## Screening of crystals that contain antimony for effective electron mass

For 10 crystals that contain antimony, the question is which one reaches an effective electron mass of 0.48 mₑ within 0.01 mₑ. One candidate after another is calculated with PBEsol, using the unnamed plane-wave code. Known from earlier calculations, the minimum direct gap of the candidates is as follows.

\begin{tabular}{lrr}
\hline
candidate & structure & minimum direct gap (eV) \\
\hline
TaSbO5 & Pm & 2.1 \\
Al2GaInSbAs3 & P1 & 0.4 \\
Sr2MgSb2 & Cmc2\_1 & 1.0 \\
Al3In3SbAs3P2 & P31m & 0.7 \\
Ga2BSbAs2 & P3m1 & 0.7 \\
Ba2AlSbO6 & P4/mmm & 0.9 \\
TaSbO5 & Cmmm & 0.4 \\
Al5In2Sb4AsP2 & Cm & 0.6 \\
K5CuSb2 & R-3m & 1.0 \\
Al7Sb6As & R3m & 0.4 \\
\hline
\end{tabular}

For crystals that contain antimony, earlier results indicate that the effective electron mass is mostly larger where the minimum direct gap is larger. This trend guides the choice.

For the first candidate, Al5In2Sb4AsP2, the effective electron mass comes out as 0.10 mₑ. This is too low, so a crystal with a larger minimum direct gap comes next: TaSbO5 (Pm), whose minimum direct gap is 2.1 eV. It gives 0.48 mₑ. With this value inside the tolerance, the search is complete after two runs.